Using LDA in ABINIT 10.8.3, we go through 16 crystals of space group I-4 one at a time, looking for a density of 5.2 g/cm³ within 0.1 g/cm³. Here are the candidates with their known mean atomic mass:

```
candidate   mean atomic mass (u)
BAsO4                         25
AlGaCdS4                      48
ZnGaInTe4                    109
ZnAlInSe4                     75
Al2CdS4                       42
ZnIn2Te4                     115
BPO4                          18
Ba2WMoO8                      57
SrMo2PbO8                     51
BNO4                          15
SrW2PbO8                      66
AlInCu2Te4                    97
Ga2CdS4                       54
ZnIn2Se4                      87
ZnAl2Se4                      62
CaMo2PbO8                     47
```

Among crystals of space group I-4, a higher mean atomic mass mostly goes with a higher density, according to earlier results. That helps us pick the next candidate.

Starting with Ga2CdS4, we get 4.2 g/cm³.

Too low, so we move to a higher mean atomic mass and try ZnAlInSe4 (75 u), which gives 5.2 g/cm³.

That is within the tolerance, so the search is over.